The task is to find the pressure that gives HfSi2GeO8 (Pmmm) an effective electron mass of 0.528 mₑ, to within 0.004 mₑ. The runs use r2SCAN in VASP 6.6.1. Calculations are available only at the following settings: 0, 5, 10 and 20 GPa.

The first run, at 0 GPa, gives 0.504 mₑ. The opening run took the outermost setting and fell short of the target. This leaves a single direction open. Moving to 10 GPa gives 0.553 mₑ. The linear estimate from the last two runs is about 4.9 GPa. We take 5 GPa, the nearest setting available, and obtain 0.530 mₑ. This lies within the tolerance of the target, so the search ends after three runs.